Finding the biaxial strain in the (001) plane that gives LaAgW2O8 (C2/m) the wanted density

The goal is a density of 7.76 g/cm³ for LaAgW2O8 (C2/m), with a tolerance of 0.01 g/cm³, and the setting we vary is the biaxial strain in the (001) plane. Each run is a PBEsol calculation in VASP 6.6.1. We can only run the calculation at a fixed set of settings, namely -3, -2, -1 and 0 %.

Our first setting is 0 %, and it gives 7.54 g/cm³.

The value so far is too low. We know that stretching a crystal usually lowers its density, so the next setting should lie on the side that corrects this. That points to -2 %, which gives 7.69 g/cm³.

A linear estimate from the last two points puts the target near -2.9 %. So we go to -3 %, the closest available setting, and get 7.76 g/cm³.

This result is within the tolerance, which ends the search.